**Finding the biaxial strain in the (110) plane at which SrF2 (fluorite) reaches a given static permittivity**

Consider SrF2 (fluorite). Calculations with PBEsol in VASP are used to find the biaxial strain in the (110) plane at which its static permittivity equals 6.87, to within 0.04. The setting cannot be varied freely here, because results can be obtained at -2, -1, 0, +1 and +2 % and at no other values.

A first calculation at 0 % yields 7.11. Because the value is too high and one point fixes no direction, we take a second point at -2 %, where we find 6.75. From a linear estimate through the last two runs, the target should lie near -1.3 %. The closest setting on offer is -1 %, which gives 6.90. The result is within the tolerance of the target, so we stop here, having made three runs.